I searched for the biaxial strain in the (010) plane at which the mean nearest-neighbour distance of TaVO5 (Pmn2_1) is 1.788 Å, give or take 0.001 Å, using PET-OMAD-S+D3(BJ) in UPET 0.3.1. Keep in mind that the calculations can only be done at -0.8, 0, +0.8 and +1.6 %.

Starting at +1.6 %, the calculation gave 1.807 Å.

With the current value too high, and given that stretching a crystal usually moves its atoms apart, the sensible next step was 0 %. It produced 1.788 Å. That was close enough, so the search ended after two runs.